At which biaxial strain in its plane does Sb2TeSeS (single layer) have a film height of 6.561 Å, within 0.020 Å? The calculations below, done with PBE in VASP 6.6.1, answer this. Runs are possible only at 0, +1.5, +3 and +4.5 %.

At +1.5 %, the first run gives 6.778 Å. The value is too high. With only one run the direction is unknown, so I tried +4.5 %, which gives 6.562 Å. The result is within the tolerance. The search is finished after two runs.